Which of 8 crystals of space group I4/mmm that contain oxygen has a density of states near the Fermi level of 0.06 states/eV per atom, within 0.01 states/eV per atom? Candidates are calculated one after another with LDA in GPAW 26.7.0. Relaxation of the crystal structures had been carried out with r2SCAN in advance.

The candidates are listed with their known mean atomic mass.

| candidate | mean atomic mass (u) |
|---|---|
| Ba3SnO4 | 74.3 |
| Mg2ScPO2 | 26.1 |
| Sr2MoO4 | 47.9 |
| As2SeO2 | 52.2 |
| Sr2CrO4 | 41.6 |
| Ba2IrO4 | 75.8 |
| Sr2VO4 | 41.5 |
| Zr2GeO6 | 39.0 |

The choice is guided by a trend seen in earlier results for crystals of space group I4/mmm that contain oxygen: the mean atomic mass and the density of states near the Fermi level mostly rise together.

Sr2VO4 is calculated first, giving 0.34 states/eV per atom. Too high. A lower mean atomic mass is chosen next, that of Mg2ScPO2 (26.1 u), which yields 0.02 states/eV per atom. This is too low, so a crystal with a higher mean atomic mass is taken next: Zr2GeO6, with 39.0 u. It gives 0.06 states/eV per atom. The crystal sought is thus identified after three runs.